Calculations with SevenNet-0 in SevenNet are used to find which of 13 crystals that contain antimony reaches a Young's modulus of 33 GPa, within 3 GPa. We go through the candidates one by one. Earlier calculations give the formation energy of each candidate. The table below lists these values.

| candidate | formation energy (eV/atom) |
|---|---|
| Mn3Ni2PtSb3 (P3m1) | -0.25 |
| LiSbSe2 (R-3m) | -0.64 |
| Li3SbO4 (I4/mmm) | -1.83 |
| In5Sb3P2 (I-4m2) | -0.12 |
| KSbO2 (R-3m) | -1.27 |
| Ga4InSb4P (Cm) | -0.15 |
| ZrHf2Ta3Sb2 (Pm) | -0.19 |
| CaYSbS (P4/mmm) | -1.51 |
| Ti6GaBSb (P-6) | -0.56 |
| AgSbF4 (R-3m) | -1.81 |
| LiLuRhSb (F-43m) | -0.79 |
| SiSbAsO7 (P6_3) | -1.54 |
| Si3Sb4 (P6_3) | 0.35 |

In earlier results for crystals that contain antimony, crystals with a higher formation energy mostly show a lower Young's modulus. The choice of candidate follows this trend.

1. The search opens with Si3Sb4, whose Young's modulus turns out to be 22 GPa.
2. We are below the target, so the next crystal should have a lower formation energy. In5Sb3P2 fits, with -0.12 eV/atom, and gives 34 GPa.

This crystal meets the target of 33 GPa. The search took two runs.